Using PET-OMAD-S in UPET 0.3.1, we calculate the longitudinal speed of sound of 12 crystals of space group C2/m one at a time until one lies within 0.2 km/s of 8.2 km/s.

For each candidate the volume per atom is already known from previous calculations, as shown below.

| candidate | volume per atom (Å³) |
|---|---|
| Sc4GaInN6 | 11.128 |
| NbSb2 | 22.183 |
| NbP2 | 15.639 |
| Ge3SnTe4 | 26.857 |
| Ge3SnSe4 | 22.633 |
| K4AlAgSn2 | 34.282 |
| Y9Sc2InN12 | 13.606 |
| Y2Sc2GaN5 | 12.181 |
| Hf3NbN4 | 11.178 |
| CaAsP2 | 20.279 |
| Ge3SnS4 | 20.203 |
| GeSnSeS3 | 21.600 |

Earlier results for crystals of space group C2/m show that those with a larger volume per atom mostly have a lower longitudinal speed of sound. This guides the choice of the next candidate.

We start with Ge3SnS4 and obtain a longitudinal speed of sound of 4.6 km/s. The result falls short of the target. We pick a crystal with a smaller volume per atom, Hf3NbN4 at 11.178 Å³, and obtain 6.0 km/s. Since the value is below the target, the next choice is Sc4GaInN6, whose volume per atom is smaller at 11.128 Å³. The result is 8.1 km/s. The search ends with this crystal, which meets the target after three runs.